**Matching of a target mean nearest-neighbour distance within a set of crystals that contain lead**

A mean nearest-neighbour distance of 2.21 Å, within 0.03 Å, is sought among 11 crystals that contain lead. For this purpose, the candidates are calculated individually with SIESTA 5.4.2 at the vdW-DF-cx level.

The mean atomic mass of each candidate is already known and is listed in the following table.

| candidate | mean atomic mass (u) |
|---|---|
| ZnPbTe2 (R-3m) | 131.94 |
| RuPbSe4 (Cmmm) | 104.03 |
| GePbO2 (P4/nmm) | 77.96 |
| SrCaPb2O6 (I-42m) | 63.81 |
| Ba2SnPbO6 (P4/mmm) | 69.66 |
| ZrHfPb2O6 (I4mm) | 78.01 |
| HfTi2Pb3O9 (P-3m1) | 69.32 |
| ZrTiPb2O6 (P4mm) | 64.95 |
| Ba2ZrPbO6 (P4/mmm) | 66.91 |
| GePb (zinc blende) | 139.91 |
| GePbO2 (P4mm) | 77.96 |

The choice of the next candidate was guided by earlier results for crystals that contain lead, according to which the mean nearest-neighbour distance mostly rises with the mean atomic mass.

1. The search is started with ZrTiPb2O6, which gives 2.07 Å.
2. As the value falls short of the target, a candidate with a higher mean atomic mass is chosen, namely GePbO2 (P4/nmm) (77.96 u), which yields 2.20 Å.

This crystal is thus the one sought, and no further candidates were calculated. In total, two runs were made.